# Screening crystals of space group R-3m that contain oxygen for a given Young's modulus

Among 9 crystals of space group R-3m that contain oxygen, a crystal with a Young's modulus of 120 GPa is sought, with a tolerance of 8 GPa. Each candidate is calculated in turn, using MACE-MPA-0+D3(BJ) in MACE.

The volume per atom of each candidate is known from earlier calculations. The following table lists these values.

```
candidate   volume per atom (Å³)
ZrHf3O8                    10.85
InCuO2                     14.04
InAgO2                     15.14
Zn2Al3GaO8                  9.84
CaHgO2                     17.44
Cs2MgS2O6                  16.78
GaIn3Cd2O8                 13.52
Cs2ZnS2O6                  17.16
Mg3Zn2O5                    9.60
```

The choice of candidates rests on earlier results for crystals of space group R-3m that contain oxygen. In these, the Young's modulus is mostly lower where the volume per atom is larger. The first calculation is for Cs2MgS2O6. It yields a Young's modulus of 59 GPa. Being below the target, this calls for a candidate with a smaller volume per atom. InAgO2, at 15.14 Å³, gives 87 GPa. A straight line through the last two points indicates a volume per atom of about 13.21 Å³, and GaIn3Cd2O8, whose volume per atom of 13.52 Å³ is the nearest among the rest, returns 121 GPa. This crystal is therefore the one that was sought.